**Identifying a candidate with the required minimum direct gap among crystals of four elements**

Which of 13 crystals of four elements has a minimum direct gap of 4.32 eV, within 0.10 eV? To answer this, candidates are calculated one after another using PBE+D3(BJ) in Quantum ESPRESSO. The geometries used here are not relaxed with the same method as the properties. They come from an earlier relaxation with PBEsol.

The search is guided by the mean atomic mass, which is already known for all candidates:

| candidate | structure | mean atomic mass (u) |
|---|---|---|
| MgZn2CdO4 | Pm | 41.43 |
| AlGa2InP4 | P-4m2 | 50.64 |
| Al2GaAsP2 | Imm2 | 43.43 |
| MgCdSeS | Pmm2 | 61.94 |
| RbNaH2O2 | Pm | 23.75 |
| SrCaPI | Pmm2 | 71.39 |
| Ga2CuAgSe4 | I-4 | 78.34 |
| Al2GaAs2P | P3m1 | 50.75 |
| Zn3CdTe3Se | Pmm2 | 96.29 |
| NaMgHBr2 | Pmmm | 41.62 |
| Li3Ag3BrCl5 | P3m1 | 50.13 |
| Mg3ZnSi4N8 | P1 | 22.67 |
| Mg2HgSeS2 | P3m1 | 65.38 |

Earlier results for crystals of four elements show that those with a higher mean atomic mass mostly have a smaller minimum direct gap, and this guides the choice of candidates.

A first calculation, for Ga2CuAgSe4, returns 0.18 eV.

Since the result is below the target, Mg3ZnSi4N8 is chosen next for its lower mean atomic mass of 22.67 u. Its result is 4.25 eV.

That matches the target of 4.32 eV to within tolerance, so this crystal is the one sought, found after two runs.